Finding the strain along [111] under uniaxial stress that gives HfW2 (cubic Laves) its target volume per atom

Goal: find the strain along [111] under uniaxial stress at which the volume per atom of HfW2 (cubic Laves) reaches 17.88 Å³, within 0.01 Å³. We run PET-OMAD-S calculations in UPET. The only settings we can calculate are -1, -0.5, 0, +0.5 and +1 %.

First run at +1 %: 17.98 Å³. We know that stretching a crystal usually gives it more volume. With the value too high, the next setting is +0.5 %, and it returns 17.94 Å³. The value moves toward the target but does not reach it, so we go further to -0.5 %: 17.88 Å³. The value is close enough to 17.88 Å³, so the search closes after three runs.